Among 10 crystals of space group I-42m, I searched for one with a band gap of 1.64 eV, to within 0.20 eV, calculating candidates one by one with PBEsol in VASP 6.6.1.

The mean nearest-neighbour distance of each candidate is known from earlier calculations:

| candidate | mean nearest-neighbour distance (Å) |
|---|---|
| BaCaHf2O6 | 2.1792 |
| ZnAl2SiAs4 | 2.4013 |
| MnAg2GeS4 | 2.4178 |
| In4SbAs3 | 2.6609 |
| RbAg2SbTe4 | 2.8608 |
| Mg2AlCuSe4 | 2.4483 |
| NbCu3Se4 | 2.3899 |
| BaSrHf2O6 | 2.1992 |
| Na2CaSiO4 | 1.8933 |
| Mg2ScCuS4 | 2.3585 |

In earlier results for crystals of space group I-42m, the mean nearest-neighbour distance and the band gap mostly move in opposite directions, with a larger mean nearest-neighbour distance usually meaning a smaller band gap. This guides my choice.

I start with NbCu3Se4, which gives 0.15 eV. Too low, so I move to a smaller mean nearest-neighbour distance and pick BaCaHf2O6 (2.1792 Å). The result is 4.08 eV. The last two results define a straight line that reaches the target at a mean nearest-neighbour distance of about 2.3100 Å. Of the candidates not yet calculated, Mg2ScCuS4 (2.3585 Å) is closest, and its result is 1.96 eV. The search did not reach 1.64 eV. Based on what I have computed and on the rule behind the search, the mean nearest-neighbour distance should be somewhere between 2.3585 Å and 2.3899 Å. None of the untested candidates lies in that range. My closest result is 1.96 eV, which I obtained for Mg2ScCuS4.